## Screening crystals of space group R3m by mean nearest-neighbour distance

Which of these 10 crystals of space group R3m has a mean nearest-neighbour distance of 2.88 Å, within 0.03 Å? We find out by running rVV10 in Quantum ESPRESSO on one candidate at a time.

The mean atomic mass is known for each crystal, and we list it below:

```
candidate  mean atomic mass (u)
GeSb2Te4                  118.1
GeTe                      100.1
Sc2GeSe4                   68.3
MoSe2                      84.6
SiPbP2                     74.3
BN                         12.4
MoTeS                      85.2
GeBi2Se4                  115.2
SnBiSbTe4                 137.1
SnBiSbS4                   82.5
```

If we look at earlier results for crystals of space group R3m, a higher mean atomic mass mostly comes with a larger mean nearest-neighbour distance. We choose the next candidate with that in mind.

1. We start with SnBiSbS4, and its mean nearest-neighbour distance comes out at 2.82 Å.
2. The result is below the target, so we go for a higher mean atomic mass. With MoTeS, at 85.2 u, we get 2.56 Å.
3. The result for MoTeS moves away from the target, against the rule of thumb, so mean atomic mass is not all that matters. We keep searching. Since we're below the target, we try GeBi2Se4, with its higher mean atomic mass of 115.2 u. It gives 2.86 Å.

This crystal fits 2.88 Å, and the search ends here after three runs.